We determine the strain along [010] under uniaxial stress at which the mean nearest-neighbour distance of Si3Ge5 (Cm) reaches 2.381 Å within 0.001 Å, using Tersoff calculations in LAMMPS 22 Jul 2025. Calculations are available only at the following settings: -3, -2, -1 and 0 %.

At 0 %, the initial calculation yields 2.392 Å. It is known that stretching a crystal usually moves its atoms apart. As the value so far is too high, the search moves to −1 %, which gives 2.388 Å. A straight line through the last two runs reaches the target at about −2.8 %. The nearest available setting, −3 %, gives 2.381 Å. This meets the target of 2.381 Å within tolerance, and the search stops.